For Cd2SiSnP4 (I-4), the question is which biaxial strain in the (110) plane gives a density of 4.201 g/cm³ within 0.010 g/cm³. Each run is a PET-OMat-S calculation in UPET. The entries for this crystal cover -2.4, -1.2, 0, +1.2 and +2.4 % and no other settings.

Starting at +1.2 %, the run gives 4.241 g/cm³. The last result is too high. As stretching a crystal usually lowers its density, the next candidate is +2.4 %, whose run gives 4.171 g/cm³. The search ends without a setting that satisfies the tolerance. The results for the neighbours +1.2 % and +2.4 % lie on either side of 4.201 g/cm³. The better of the two is +2.4 %, at 4.171 g/cm³. Linear interpolation between them suggests a setting of about +1.9 %.